I searched for the biaxial strain in the (001) plane at which the mean nearest-neighbour distance of Mg3Cu3As4 (P-43m) is 2.530 Å, give or take 0.001 Å, using PBE in GPAW 26.7.0. Only 0, +1, +2 and +3 % are available as settings for these runs.

The first run, at 0 %, gave 2.526 Å. With the current value too low, and given that stretching a crystal usually moves its atoms apart, the sensible next step was +2 %. It produced 2.538 Å. A straight line through the last two runs reaches the target at about +0.7 %. The nearest setting available is +1 %, which gave 2.532 Å. Neither of the adjacent settings 0 % and +1 % gets within the tolerance, although 2.530 Å lies between what they give. The best of them is +1 %, with 2.532 Å. By linear interpolation the target would be reached at about +0.7 %, which is not one of the available settings.